The aim here is to find the biaxial strain in its plane at which Re3Te2Se2Br (single layer) attains an ionisation energy of 5.972 eV, to within 0.005 eV. The ionisation energy is computed with PBE in Quantum ESPRESSO. It should be kept in mind that the calculations were restricted to 0, +0.5, +1 and +1.5 %.

The first run, at 0 %, gives 5.908 eV.

Starting from an end setting, the search obtained a value below the target, so only settings on the opposite side remain under consideration. Of these, +0.5 % is taken next and gives 5.941 eV.

Fitting a straight line to the last two results gives an estimate of about +0.97 %. The nearest available choice is +1 %, where the calculation returns 5.972 eV.

That result is close enough to the target, so no further runs are needed. In total the search took three runs.